We look for a crystal with a density of states near the Fermi level of 0.41 states/eV per atom, within 0.02 states/eV per atom, among 14 crystals that contain titanium, calculating one candidate after another with PBE in VASP.

What we do know beforehand is the mean atomic mass of every candidate, as follows.

```
candidate          mean atomic mass (u)
TiAl2CoAg2 (Amm2)                    63
TiAl2Ag (P-6m2)                      52
Ti3Pb3S2O2 (C2)                      86
Ti2CuAg (P4mm)                       67
Zr2Ti2NbN5 (C2/m)                    44
TiAl5CoW (P4/mmm)                    53
TiGe (rock salt)                     60
ScTi3N4 (Pm-3m)                      31
TiW2 (CdI2 type)                    139
TiTa2CrN4 (P3m1)                     65
Ti2MoN3 (P-3m1)                      39
YTiAl2O6 (P4/mmm)                    29
TiAu (P4/nmm)                       122
ZrTi2MoSi4 (Pm)                      49
```

Looking at earlier results for crystals that contain titanium, a higher mean atomic mass generally comes with a higher density of states near the Fermi level. This trend, limited to crystals that contain titanium, shapes the search.

We start with ZrTi2MoSi4, which gives 0.57 states/eV per atom. That is too high, so the next candidate should have a lower mean atomic mass: YTiAl2O6, with 29 u. It gives 0.30 states/eV per atom. A linear estimate from the two latest results places the target at about 37 u in mean atomic mass. Ti2MoN3, at 39 u, is the closest remaining candidate, giving 0.53 states/eV per atom. A straight line through the last two points suggests a mean atomic mass near 34 u. Of those left, ScTi3N4 (31 u) comes closest, and yields 0.39 states/eV per atom. This crystal is the one the search set out to find.